The pressure at which ZnReS4 (P2/m) attains a prescribed density

This search seeks the pressure for which the density of ZnReS4 (P2/m) equals 6.80 g/cm³ within 0.03 g/cm³. All runs are PBEsol calculations in GPAW 26.7.0. Only the settings 0, 3, 6, 9 and 12 GPa are available for calculation.

A first calculation at 0 GPa gives 6.35 g/cm³. The search has so far given a value that is too low. We used the fact that pressure raises the density to choose the next setting. That setting is 6 GPa. The result is 6.65 g/cm³. The last two runs, joined by a straight line, point to about 9.0 GPa. The closest available setting, 9 GPa, gives 6.78 g/cm³. The deviation from 6.80 g/cm³ is within the tolerance. In total, the search took three runs.